**The mean nearest-neighbour distance of Au (fcc) as a function of pressure**

At which pressure does the mean nearest-neighbour distance of Au (fcc) come to 2.8522 Å, within 0.0040 Å? We answer this with PET-OMAD-S calculations in UPET 0.3.1. Calculations are available only at 0, 4, 8, 12 and 16 GPa.

We begin at 0 GPa, which gives 2.8826 Å. It is known that pressure usually brings the atoms closer together. As the result was too high, the search moved to 8 GPa and obtained 2.8405 Å. From the last two runs, a linear estimate puts the target at about 5.8 GPa. The closest available setting is 4 GPa, which gives 2.8596 Å. Between 4 GPa and 8 GPa, two adjacent settings, the result passes through 2.8522 Å without either run falling within the tolerance. The search thus ends without a match. The nearest result, 2.8596 Å, belongs to 4 GPa, and interpolation places the target at about 5.5 GPa.